## Tuning the band gap of Cs2CdPbCl6 (P4/mmm) by biaxial strain in the (001) plane

Using PBEsol in GPAW, we looked for the biaxial strain in the (001) plane at which the band gap of Cs2CdPbCl6 (P4/mmm) comes to 1.061 eV, allowing a deviation of 0.010 eV. The available runs are restricted to -0.5, 0, +0.5 and +1 %, and intermediate settings were not computed.

We started at -0.5 %, which gives 0.930 eV. With the first run at an extreme setting giving too low a value, there was only one way to go, and 0 % was run next, giving 0.997 eV. A linear estimate from the last two runs points to about +0.48 %. We used +0.5 %, as near to this as possible, and found 1.060 eV. That is close enough to the target, 1.061 eV, and the search stops here after three runs.